The aim here is to find the biaxial strain in the (0001) plane at which Zr2W2C3 (R3m) has a volume per atom of 12.99 Å³, within 0.01 Å³. The volume per atom was calculated with PET-OMat-S in UPET 0.3.1. Only the settings -0.5, 0, +0.5 and +1 % are accessible in these calculations.

At -0.5 %, the first calculation yields 12.76 Å³. Our value is too low. We know that stretching a crystal usually gives it more volume, so the next setting to try is 0 %, and it yields 12.84 Å³. Fitting a straight line to the last two points gives an estimate of about +0.94 %. The next run is at the nearest available setting, +1 %, and gives 12.99 Å³. With this, the target of 12.99 Å³ is met within the tolerance, and the search is finished after three runs.

All of the runs described in this section are summarized below, in the sequence in which they were performed.

```
strain (%)  volume per atom (Å³)
-0.5                       12.76
0                          12.84
1                          12.99
```